This section looks for a density of states near the Fermi level of 0.508 states/eV per atom, within 0.010 states/eV per atom, among 11 crystals that contain gold. We compute the density of states near the Fermi level of each candidate separately, with PBE+D3(BJ) in CP2K 2026.2. These calculations start from structures relaxed beforehand with PBE.

Each candidate is listed below with its known mean atomic mass.

<table>
<tr><th>candidate</th><th>mean atomic mass (u)</th></tr>
<tr><td>Na2Au2GePb (Cm)</td><td>120.0</td></tr>
<tr><td>CuAu (P4/mmm)</td><td>130.3</td></tr>
<tr><td>Ga2Au2SeS3 (Pm)</td><td>88.6</td></tr>
<tr><td>CuAu (CsCl type)</td><td>130.3</td></tr>
<tr><td>Li2AuBi (F-43m)</td><td>105.0</td></tr>
<tr><td>AlAu (P2_1/m)</td><td>112.0</td></tr>
<tr><td>AuSbTe2 (R3m)</td><td>143.5</td></tr>
<tr><td>Zn2AuSn2 (Ccc2)</td><td>113.0</td></tr>
<tr><td>AuHg2Bi (F-43m)</td><td>201.8</td></tr>
<tr><td>Cu3AuSn4 (P-3m1)</td><td>107.8</td></tr>
<tr><td>Ag2AuBi (F-43m)</td><td>155.4</td></tr>
</table>

Earlier results for crystals that contain gold show that those with a higher mean atomic mass mostly have a higher density of states near the Fermi level. This guides the choice of candidate. AlAu is calculated first. It gives 0.234 states/eV per atom. This lies below the target. We therefore try Ag2AuBi, whose mean atomic mass is higher, at 155.4 u. Its result is 0.486 states/eV per atom. This is too low. So a crystal with a higher mean atomic mass is next: AuHg2Bi, with a mean atomic mass of 201.8 u. It gives 0.527 states/eV per atom. No crystal was found. The window for the mean atomic mass was 155.4 u to 201.8 u. This window follows from the data and from the rule behind the search. None of the untried candidates falls inside it. The closest result was 0.527 states/eV per atom, for AuHg2Bi.